## Finding the biaxial strain in the (001) plane that sets the mean nearest-neighbour distance of AlIn7As8 (Pmm2)

This search determines the biaxial strain in the (001) plane that brings the mean nearest-neighbour distance of AlIn7As8 (Pmm2) to 2.617 Å (tolerance 0.002 Å). Each run is a WC calculation in SIESTA. Runs are available only at 0, +1.5, +3 and +4.5 %.

Run 1 at 0 %: 2.605 Å. Because stretching a crystal usually moves its atoms apart, a value that is too low calls for a move toward +3 %. That run gives 2.628 Å. A straight line through the last two runs reaches the target at about +1.6 %. The nearest available setting, +1.5 %, gives 2.616 Å. The value falls inside the tolerance, and the search ends here.